## Which pressure brings Rb2Te (P6_3/mmc) to the wanted minimum direct gap

At which pressure does Rb2Te (P6_3/mmc) reach a minimum direct gap of 1.84 eV, within 0.03 eV? I worked this out with LDA calculations in VASP. For the setting itself, the options are limited to 0, 1.5, 3, 4.5 and 6 GPa.

At 3 GPa, the first result was 1.74 eV. The value was below the target, so I added a run at 6 GPa to see the direction. That gave 1.93 eV. The last two runs, joined by a straight line, point to roughly 4.6 GPa. I used 4.5 GPa, the closest available, and it gave 1.85 eV. Since that falls inside the tolerance, no further runs were needed. In total it took three runs.